# Finding the shear strain between [100] and [010] at which TaMo (Cmmm) reaches a given Fermi velocity

We wish to determine the shear strain between [100] and [010] for which TaMo (Cmmm) has a Fermi velocity of 6.55 ×10⁵ m/s, allowing a tolerance of 0.01 ×10⁵ m/s. Each trial is a calculation with PBE, carried out in VASP. Calculations are available only at the following settings: 0, +1.2, +2.4 and +3.6 %.

Starting at +1.2 %, we obtain 6.46 ×10⁵ m/s. This value is too low. One run alone cannot show which way to go, so we next calculate at 0 %, with the result 6.45 ×10⁵ m/s. The result moved away from the target. A run on the opposite side, at +3.6 %, yields 6.55 ×10⁵ m/s. The result is within the tolerance, so the target of 6.55 ×10⁵ m/s is met and no further runs are needed.